**K (P6_3/mmc): mean nearest-neighbour distance as a function of thickness of a film with (10-10) faces**

The question is at which thickness of a film with (10-10) faces the mean nearest-neighbour distance of K (P6_3/mmc) reaches 4.539 Å, within 0.004 Å. Calculations with PET-OMAD-S in UPET 0.3.1 answer it. Each run must use one of the settings 4.1, 8.2, 12.2 and 16.3 Å.

A first calculation at 12.2 Å yields 4.607 Å.

This is too high. One run does not show which way to go. A second run at 4.1 Å gives 4.542 Å.

This lies within the tolerance, and the search ends.